The question here is which strain along [001] under uniaxial stress brings the volume per atom of SrHfZn2 (P4/mmm) to 23.12 Å³ within 0.02 Å³. It is answered with SevenNet-0 calculations in SevenNet. The choice is limited to -2, -1, 0, +1 and +2 %, because runs were possible only at these settings.

The first run, at 0 %, gives 23.19 Å³.

Up to this point the value was too high. It is known that stretching a crystal usually gives it more volume, so the search moved to -2 % and obtained 23.05 Å³.

A linear estimate from the last two runs puts the target at about -1.0 %, so the next run is at -1 %, the nearest setting available. It gives 23.12 Å³.

The result lies close enough to 23.12 Å³ to count as a match, and the search stopped here.